Matching a target surface energy within films with (110) faces that contain chlorine

This section searches 9 films with (110) faces that contain chlorine for a surface energy of 0.16 J/m², with a tolerance of 0.01 J/m². The surface energy is calculated for each candidate in turn, with PET-OMAD-S in UPET.

Earlier calculations give the mean nearest-neighbour distance of each candidate, as listed below.

| candidate | crystal structure | film | mean nearest-neighbour distance (Å) |
|---|---|---|---|
| BaCl2(110) | fluorite | 7.7 Å | 3.0691 |
| Na2BrCl(110) | P4/mmm | 11.5 Å | 2.8344 |
| AgCl(110) | rock salt | 15.4 Å | 2.6528 |
| LiAgCl2(110) | P4/mmm | 13.3 Å | 2.5894 |
| NaAgCl2(110) | P4/mmm | 8.3 Å | 2.7171 |
| KCl(110) | CsCl type | 15.9 Å | 3.2094 |
| CuCl(110) | zinc blende | 9.4 Å | 2.2416 |
| CsCl(110) | CsCl type | 14.1 Å | 3.4800 |
| Li3ICl2(110) | I4/mmm | 13.7 Å | 2.5059 |

In earlier results for films with (110) faces that contain chlorine, mean nearest-neighbour distance and surface energy have mostly risen together, a larger mean nearest-neighbour distance going with a higher surface energy. This helps decide which candidate to try.

The search starts with CuCl(110), whose surface energy comes out as 0.01 J/m².

Too low, so NaAgCl2(110) is tried next, with a larger mean nearest-neighbour distance of 2.7171 Å. Its result is 0.17 J/m².

That matches the target of 0.16 J/m², and the search stops with this crystal.